Question: at which strain along [100] under uniaxial stress does the transverse strain of ZrO2 (Pca2_1) reach 0.287 %, within 0.060 %? Calculations with rigid-ion Morse in LAMMPS 22 Jul 2025 are used to find out. Runs can be done only at -2.4, -1.2, +1.2 and +2.4 %.

Beginning with -2.4 %, the value comes out at 0.669 %. So far the value is too high. Known from physics: a crystal that is stretched in one direction usually shrinks across it. Next run uses +1.2 % and gives -0.325 %.

Drawing a straight line through the two latest results points to roughly -1.0 %. At -1.2 %, the nearest setting, the value is 0.327 %. Close enough to 0.287 %. Stopped after three runs.

For reference, here is the full list of runs so far, oldest first.

\begin{tabular}{lr}
\hline
strain (\%) & transverse strain (\%) \\
\hline
-2.4 & 0.669 \\
1.2 & -0.325 \\
-1.2 & 0.327 \\
\hline
\end{tabular}